Target for this search: a band gap of 1.746 eV, within 0.090 eV, among 11 crystals of three elements. The candidates are calculated one by one with PBEsol in GPAW 26.7.0. Structural relaxation was carried out separately, with PBE, before the present calculations. The mean atomic mass of each candidate, known beforehand, is given in the table below.

| candidate | structure | mean atomic mass (u) |
|---|---|---|
| MgTiO3 | R3m | 24.03 |
| SiPbO4 | I4_1md | 49.88 |
| Pd2TeSe | P-6m2 | 104.85 |
| HfGeO4 | P-42_1m | 52.52 |
| TaVSi2 | Cmmm | 72.02 |
| GaInAs2 | P3m1 | 83.60 |
| Si5Sn2C | R3m | 48.73 |
| GeSeS | I2_12_12_1 | 61.22 |
| ZnAl2O4 | spinel | 26.19 |
| SiGe2Pb | P-4m2 | 95.14 |
| TiSiS4 | P2 | 34.03 |

Previous results for crystals of three elements point to an opposing tendency, namely that a higher mean atomic mass mostly accompanies a smaller band gap. This informs the choice.

The first calculation, for HfGeO4, yielded 2.201 eV. The value lies above the target. The next calculation was for GeSeS, which has a higher mean atomic mass (61.22 u), and the result was 1.771 eV. This identifies the crystal in question, and no further candidates were examined.